### Finding the biaxial strain in the (010) plane that gives AlInB2N4 (Pm) a chosen mean nearest-neighbour distance

For AlInB2N4 (Pm), I searched for the biaxial strain in the (010) plane that gives a mean nearest-neighbour distance of 1.6331 Å within 0.0010 Å, using calculations with r2SCAN in VASP. My calculations are limited to the settings 0, +1, +2 and +3 %.

The first calculation was at 0 %, and the result was 1.6142 Å.
The value so far was too low. Since stretching a crystal usually moves its atoms apart, I moved to +1 %, which gave 1.6226 Å.
A straight line through the last two runs reaches the target at about +2.2 %. The nearest setting I could use was +2 %, and it gave 1.6302 Å.
To go further in the same direction, I ran +3 % next and obtained 1.6377 Å.
My search ended without a suitable setting. The target of 1.6331 Å falls between the results of +2 % and +3 %, and since these are neighbours, there is nothing in between to try. The closest result is 1.6302 Å, for +2 %. Interpolating linearly, I would expect the target at about +2.4 %.